## Longitudinal speed of sound across crystals of space group P4/mmm: search for a target value

This search looks through 13 crystals of space group P4/mmm for a longitudinal speed of sound of 5.0 km/s, within 0.2 km/s. I ran PET-OMat-S calculations in UPET 0.3.1 for one candidate after another.

The candidates and their known mean atomic mass are as follows.

| candidate | mean atomic mass (u) |
|---|---|
| TaCo6W | 89.80 |
| MnFePt6 | 160.16 |
| Fe6CoGe | 58.33 |
| Al4Ni3Rh | 48.36 |
| Mn6FePtN2 | 60.86 |
| NaVSO2 | 27.60 |
| La2AlGaO6 | 47.05 |
| Sc2V2CuPt | 75.07 |
| Hf2NiRu | 129.19 |
| Ce2AlFeO6 | 45.91 |
| MnPt | 125.01 |
| ZrTi2NbN4 | 41.99 |
| Fe5Ni2Pt3 | 98.19 |

Earlier results for crystals of space group P4/mmm show that those with a higher mean atomic mass mostly have a lower longitudinal speed of sound. I use this to guide the choice.

I began with TaCo6W, whose longitudinal speed of sound I calculated as 5.7 km/s.

Since the value exceeds the target, I took Fe5Ni2Pt3, whose mean atomic mass is higher at 98.19 u. The result was 4.9 km/s.

This is the crystal the search was meant to find, and no further candidates need checking.